Using r2SCAN+D4 in VASP, we calculate the band gap of 9 crystals that contain sulfur one by one until one reaches 2.841 eV within 0.100 eV. Before these calculations, all structures had been relaxed with PBEsol.

The candidates and their known mean atomic masses are listed below.

| candidate | structure | mean atomic mass (u) |
|---|---|---|
| CeS | rock salt | 86.09 |
| Mg4Te2SeS | Cm | 57.93 |
| Zn2Cd3TeSeS3 | P1 | 77.07 |
| Be8SeS7 | F-43m | 23.47 |
| Be8Se5S3 | I-4m2 | 35.20 |
| In2CuAgS4 | P-4m2 | 66.16 |
| Lu2S3 | R-3c | 89.22 |
| In3SbS3 | R3c | 80.34 |
| KBiS2 | R-3m | 78.05 |

The choice is guided by earlier results for crystals that contain sulfur: there, a higher mean atomic mass mostly means a smaller band gap.

1. We start with Mg4Te2SeS. Its band gap comes out as 2.491 eV.
2. This is too low, so next is a crystal with a lower mean atomic mass: Be8Se5S3, with 35.20 u. It gives 2.929 eV.

This crystal fits the target within tolerance, so the search stops here.